Which of 14 crystals of space group C2 that contain tellurium reaches a formation energy of −0.2562 eV/atom, within 0.0300 eV/atom? To answer this, the formation energy is calculated with LDA in SIESTA, one candidate after another. Previous calculations supply the mean nearest-neighbour distance of all candidates considered here, which are listed in the following table.

\begin{tabular}{lr}
\hline
candidate & mean nearest-neighbour distance (Å) \\
\hline
ZnCd2Te3 & 2.6886 \\
In2CuAgTe2Se2 & 2.5255 \\
Mg2Ag4SiGeTe8 & 2.6319 \\
Al2Cu2TeS3 & 2.2978 \\
Ga2Au2TeS3 & 2.3572 \\
NaIn2CuTe2Se2 & 2.5473 \\
Te8S & 2.8234 \\
Zn2Cd4TeS5 & 2.4184 \\
Zn2Cd4Te3S3 & 2.4918 \\
Te8Se & 2.8807 \\
Ga2Cu2TeS3 & 2.3050 \\
In2CuAuTe2Se2 & 2.5240 \\
Li2Ga2TeS3 & 2.3487 \\
LiSbTe2 & 2.9426 \\
\hline
\end{tabular}

Previous results for crystals of space group C2 that contain tellurium suggest a common trend: where the mean nearest-neighbour distance is larger, the formation energy is mostly higher as well, and the search draws on this.

Starting with Zn2Cd4TeS5, the calculation gives a formation energy of −0.6541 eV/atom. The result lies below the target, so the next candidate should have a larger mean nearest-neighbour distance. This is ZnCd2Te3, whose mean nearest-neighbour distance is 2.6886 Å, and it yields −0.2646 eV/atom. The search therefore ends with this crystal, which matches the target of −0.2562 eV/atom after two runs.